Target: a density of 5.27 g/cm³ ± 0.01 g/cm³ for AlCuO2 (P6_3/mmc). Setting varied: strain along [0001] under uniaxial stress. Method: rigid-ion Morse, run in LAMMPS. Runs are possible only at the following settings: -4.5, -3, -1.5 and 0 %.

A first run at 0 % yields 5.17 g/cm³. -1.5 % is chosen next, because the value is too low and stretching a crystal usually lowers its density. It gives 5.22 g/cm³. By a straight line through the last two points, the target lies at about -3.0 %. -3 % is nearest and gives 5.27 g/cm³. That is within the tolerance. The search stops here, after three runs.